## Which of the crystals of space group I-4m2 has the wanted minimum optical phonon frequency

Among 12 crystals of space group I-4m2, one with a minimum optical phonon frequency of 64 cm⁻¹ is wanted. Results within 3 cm⁻¹ count as a match. The minimum optical phonon frequency comes from r2SCAN calculations in GPAW 26.7.0, done for one candidate after another. The mean atomic mass does not need to be calculated. The table lists it for every candidate.

| candidate | mean atomic mass (u) |
|---|---|
| Al2GaSb3 | 81.5 |
| Hg3Te2Se | 156.0 |
| SiGe2 | 57.8 |
| In3As2P | 87.5 |
| SiGe | 50.4 |
| Zn3Se2S | 64.4 |
| Cd2HgS3 | 86.9 |
| SiGe5 | 65.2 |
| Ga3Sb2As | 87.9 |
| Lu2H2C | 72.8 |
| AlGa2As3 | 65.2 |
| Zn2HgTe2Se | 110.9 |

Among crystals of space group I-4m2, a higher mean atomic mass mostly goes with a lower minimum optical phonon frequency. This is known from earlier results. It helps us choose the next candidate.

I started with Lu2H2C. The calculation gives 98 cm⁻¹. The last result is above the target. So I looked for a higher mean atomic mass. Zn2HgTe2Se has a mean atomic mass of 110.9 u and gives 28 cm⁻¹. The last two results define a straight line. On this line, the target lies at a mean atomic mass of about 91.3 u. The next candidate is Ga3Sb2As, with 87.9 u. It gives 57 cm⁻¹. Following a linear estimate, the target should lie at a mean atomic mass of about 82.3 u. No remaining crystal is closer to this than Al2GaSb3, at 81.5 u. Its result is 63 cm⁻¹. This crystal meets the target. No further candidates need to be checked.